**Formation energy of ZnGa4CdO8 (C2/m) as a function of share of Ga replaced by Al**

At which share of Ga replaced by Al does the formation energy of ZnGa4CdO8 (C2/m) reach -2.3285 eV/atom, within 0.0400 eV/atom? This is determined by calculations with MACE-MPA-0 in MACE. No settings other than 0, 25, 50, 75 and 100 % were considered in the calculations.

A first run is made at 50 %. It gives -2.1247 eV/atom.

As the value is too high and a single run gives no direction, a further run at 75 % is required. It gives -2.3157 eV/atom.

This value lies within the tolerance, so the search was concluded after two runs.